This search goes through 8 point defects in crystals that contain chlorine to find one with a gap between filled and empty levels of 2.586 eV within 0.100 eV. Candidates are calculated one by one using r2SCAN+rVV10 in the unnamed code. The table below lists the change in volume per atom of each candidate, taken from earlier calculations.

```
candidate  crystal structure                                                               defect  change in volume (%)
NiIClO8                   R3                                            N-doped, cell of 33 atoms                 0.331
La5Pb3Cl            P6_3/mcm                                           Si-doped, cell of 36 atoms                -1.159
SrCl2               fluorite                                           Na-doped, cell of 48 atoms                -0.418
Sn2AsPCl2                 Pm                                                              12.5% S                 0.258
K2BrClO6                 R3m                                            I-doped, cell of 40 atoms                 1.742
LiCl                    Immm  Se-doped, +1.5% biaxial strain in the (110) plane, cell of 54 atoms                 0.003
CuHClF                   R3m   Zn-doped, −1% biaxial strain in the (0001) plane, cell of 32 atoms                 0.052
Cs2SnCl6               Fm-3m                                           Te-doped, cell of 36 atoms                 0.590
```

For point defects in crystals that contain chlorine, earlier results suggest that the change in volume per atom and the gap between filled and empty levels rise together: a larger change in volume per atom mostly means a larger gap between filled and empty levels. The choice of candidate follows this rule.

1. The first candidate is Se-doped LiCl, and its gap between filled and empty levels comes out as 0.709 eV.
2. The value is below the target, so we go to a larger change in volume per atom. I-doped K2BrClO6, with 1.742 %, gives 3.923 eV.
3. To bring the result down, we choose Te-doped Cs2SnCl6, whose change in volume per atom of 0.590 % is smaller. Its result is 2.648 eV.

With this result, the crystal we were after has been found.